# Which biaxial strain in the (001) plane gives Li2CdSnS4 (Pmn2_1) the volume per atom we want

I search for the biaxial strain in the (001) plane that gives Li2CdSnS4 (Pmn2_1) a volume per atom of 23.0 Å³, within 0.1 Å³. The runs use PBEsol in VASP. Keep in mind that the setup allows 0, +1.2, +2.4 and +3.6 % and nothing else.

My first run is at +1.2 %. It gives 22.7 Å³.

So far the value comes out too low. I choose +3.6 % next because stretching a crystal usually gives it more volume, and it gives 23.4 Å³.

The linear estimate from the last two runs puts the target at about +2.2 %. At +2.4 %, the closest setting I can use, the value is 23.0 Å³.

This meets the target 23.0 Å³ within the tolerance, so no further runs are needed.